### Adjusting strain along [11-20] under uniaxial stress to reach a target volume per atom for WMoS4 (P-6m2)

Using PET-OMAD-S+D3(BJ) in UPET, I search for the strain along [11-20] under uniaxial stress that gives WMoS4 (P-6m2) a volume per atom of 16.29 Å³, with a tolerance of 0.02 Å³. The workflow only runs at a fixed set of settings, so I can choose among -2.4, -1.2, 0, +1.2 and +2.4 % and no other values.

I start at 0 %, which gives 16.40 Å³. The value so far is too high. Since stretching a crystal usually gives it more volume, I moved to -2.4 %, which gave 16.16 Å³. From the last two runs, a linear estimate gives roughly -1.1 %. I use -1.2 %, as close as the settings allow, and get 16.28 Å³. The search is complete after three runs, as the result falls within the tolerance.